Searching crystals that contain vanadium for a given density

One candidate at a time, PBEsol calculations in VASP give the density of 8 crystals that contain vanadium until one reaches 12.44 g/cm³, within 0.20 g/cm³.

For all candidates, the mean atomic mass is available beforehand:

```
candidate   structure  mean atomic mass (u)
V3Mn3Pb2        P-6m2                    92
VGaCu2Se4         I-4                    70
TiVSi2           Pmmm                    39
VCoB2           I-4m2                    33
Zr2V3W4Mo        Cmm2                   117
TiVGe2           Pmmm                    61
NbVAg6O8           C2                    57
Na2SrV4O12     P4/nbm                    28
```

For crystals that contain vanadium, a higher mean atomic mass has mostly come with a higher density in earlier results, and the choice uses this. Starting with TiVSi2 gives 4.82 g/cm³. To bring the value up, the next candidate has a higher mean atomic mass: Zr2V3W4Mo (117 u). It returns 12.34 g/cm³. Done in two runs: this crystal is the one that was looked for.